Goal: among 11 films with (010) faces, one with an ionisation energy of 4.04 eV, within 0.10 eV. Candidates run one by one with LDA in Quantum ESPRESSO 7.5.

Each candidate already has a calculated mean nearest-neighbour distance, listed below.

```
candidate        crystal structure    film  mean nearest-neighbour distance (Å)
Ta2O5(010)                    Cmmm  12.9 Å                                1.918
ZrO2(010)                   P2_1/c  10.4 Å                                2.021
Al4InSbAs4(010)               Imm2   4.1 Å                                2.430
HfO2(010)                   P2_1/c   5.1 Å                                1.959
Sr3Ca2O5(010)                 C2/m   7.0 Å                                2.271
TiO2(010)                     Pnma   5.5 Å                                1.796
KNO3(010)                     Pnma  10.6 Å                                1.528
Si2GeN4(010)                P2_1/m   7.4 Å                                1.696
NbAlO4(010)                   Cmmm   9.7 Å                                1.882
Al2Ga3P5(010)                   Cm   3.8 Å                                2.267
ZnCd2Te2S(010)                Imm2   8.6 Å                                2.539
```

The choice is guided by earlier results for films with (010) faces: where the mean nearest-neighbour distance is larger, the ionisation energy is mostly lower.

The first candidate, ZrO2(010), gives 3.83 eV. The value lies below the target, and a candidate with a smaller mean nearest-neighbour distance is taken: HfO2(010) (1.959 Å), which gives 4.08 eV. It is within tolerance, so this is the crystal sought.